We are looking for a crystal with a minimum direct gap of 4.5 eV, within 0.1 eV, among 9 crystals of space group R3m. The minimum direct gap of each candidate is calculated with HSE06+D3 in VASP, one by one.

The volume per atom of every candidate is known from previous calculations. Here they are:

```
candidate	volume per atom (Å³)
MoSe2	20.142
InBiTe3	32.908
AgCN	20.170
Bi2Te3	35.059
MoH3F3	8.286
AuCN	20.743
CuCN	18.446
InBi3S6	25.430
InSe	30.110
```

Among crystals of space group R3m, a larger volume per atom has mostly gone together with a smaller minimum direct gap in earlier results. That helps decide which candidate to try.

InSe goes first, and its minimum direct gap comes out at 1.2 eV. That is too low, so the next pick has a smaller volume per atom: MoSe2, at 20.142 Å³. It gives 2.0 eV. The value lies below the target. A crystal with a smaller volume per atom should help, so MoH3F3 (8.286 Å³) is next, giving 4.7 eV. The result is above the target, so we turn to a crystal with a larger volume per atom, namely CuCN (18.446 Å³), which gives 4.4 eV. With this result, the search is over: this is the crystal we wanted, found after four runs.